### Finding the biaxial strain in the (001) plane that gives Ta2Mn2O7 (Fd-3m) the right density

The aim here is to find the biaxial strain in the (001) plane at which the density of Ta2Mn2O7 (Fd-3m) reaches 6.86 g/cm³, within 0.01 g/cm³. Calculations with PBE in VASP provide the answer. Because runs can only be performed at -0.8, 0, +0.8 and +1.6 %, the question comes down to choosing among these settings.

The first run, at +0.8 %, gives 6.93 g/cm³. It is known that stretching a crystal usually lowers its density. Since the value found so far is too high, the search shifts accordingly to +1.6 %, where the result is 6.86 g/cm³. This settles the question: at +1.6 % the value comes to 6.86 g/cm³, within range of 6.86 g/cm³, and it took two runs to get there.